**Setting the density of TiGeO4 (F-43m) by means of the pressure**

I searched for the pressure at which the calculated density of TiGeO4 (F-43m) equals 2.24 g/cm³ within 0.01 g/cm³. All runs used BLYP in SIESTA. I could run the calculations only at the following settings: 0, 1.5, 3, 4.5 and 6 GPa.

I began at 0 GPa, which gave 2.14 g/cm³. The last result was too low, and because pressure raises the density, the following run used 1.5 GPa. It returned 2.18 g/cm³.

The change was in the right direction but too small. A run at 3 GPa gave 2.21 g/cm³. According to a linear estimate, the target lies at about 4.5 GPa. The run at 4.5 GPa, as close to this as the settings allow, gave 2.24 g/cm³. Since this value lies within the tolerance, no further runs were needed, and the search took four runs in total.